The search covers 15 crystals of four elements, looking for a minimum direct gap of 3.89 eV with a tolerance of 0.20 eV. Each candidate is calculated separately with HSE06 in VASP. Geometries come from a separate, earlier relaxation with PBE.

The table gives the known mean atomic mass of every candidate.

```
candidate	mean atomic mass (u)
AlAgB4C4 (P2/m)	23
KScCd2F8 (Cm)	38
Ba2ZnSeO6 (Fm-3m)	52
Sr2ScNbO6 (P4/mmm)	41
TaV2PO10 (Pm)	34
ZrTiPb2O6 (Imm2)	65
ScAl3B2N6 (P3m1)	19
Cs2GaAgCl6 (P-3m1)	66
MgZn2SnO4 (P3m1)	42
MgGeSn2O6 (R3)	43
Sr2AlBiO6 (Fm-3m)	51
RbPbIBr2 (P4/mmm)	116
LaAgTeO (P3m1)	98
Zr2HfTiSe8 (P-4m2)	87
Cs2InAgI6 (Fm-3m)	125
```

Earlier results for crystals of four elements show that those with a higher mean atomic mass mostly have a smaller minimum direct gap, and this guides the choice of candidates.

The search opens with ZrTiPb2O6, at 4.29 eV. The next candidate, Cs2GaAgCl6, has a higher mean atomic mass of 66 u, chosen because the last result was too high. Its result is 3.83 eV. This is the crystal that matches 3.89 eV, found after two runs.